# Screening crystals of the Cu3Au type for a target minimum optical phonon frequency

Of 11 crystals of the Cu3Au type, which reaches a minimum optical phonon frequency of 116.0 cm⁻¹ (tolerance 5.0 cm⁻¹)? Each candidate is calculated in turn with PBE in SIESTA 5.4.2. Earlier calculations give the following volume per atom for the candidates.

```
candidate  volume per atom (Å³)
Ir3W                       14.8
TiZn3                      14.7
AlAg3                      17.3
TiRh3                      14.3
TiPd3                      15.1
LuIn3                      24.6
TiCo3                      11.6
ScPd3                      16.0
Li3Pd                      14.8
VAg3                       17.9
LaIn3                      27.7
```

Guide for the search: in crystals of the Cu3Au type, earlier results pair a larger volume per atom mostly with a lower minimum optical phonon frequency. The first candidate, TiRh3, gives 161.7 cm⁻¹. The result is too high. The next candidate is VAg3, with a larger volume per atom of 17.9 Å³. It gives 108.9 cm⁻¹. Straight-line estimate: volume per atom 17.4 Å³. Next: AlAg3, at 17.3 Å³. Result 89.4 cm⁻¹. The value for AlAg3 went the wrong way. The volume per atom is evidently not the only factor. Since the value is below the target, Ir3W follows, with its smaller volume per atom of 14.8 Å³. It gives 102.9 cm⁻¹. Being below the target, this result points to a crystal with a smaller volume per atom. TiZn3, whose volume per atom is 14.7 Å³, gives 115.5 cm⁻¹. With 115.5 cm⁻¹, TiZn3 meets the target. Runs made: five runs.